Goal of this search: a density of states near the Fermi level of 0.620 states/eV per atom for TiRu (CsCl type), with a tolerance of 0.020 states/eV per atom. The setting varied is share of Ti replaced by Zn. Calculations use PBE in CP2K. All structures come from an earlier relaxation with r2SCAN. Only a limited set of settings is available. It consists of 0, 6.25, 12.5 and 25 %.

At 0 %, the first run gives 0.291 states/eV per atom. At the end of the range, the first run gave a value that is too low. That leaves settings on one side only. Next is 6.25 %, which gives 0.294 states/eV per atom. That step went the right way, but not far enough. So 12.5 %, further on, comes next. It gives 0.367 states/eV per atom. The change helped, but the target is not reached yet. Next is 25 %, further along. It gives 0.626 states/eV per atom. The result matches 0.620 states/eV per atom within the tolerance. We stop here.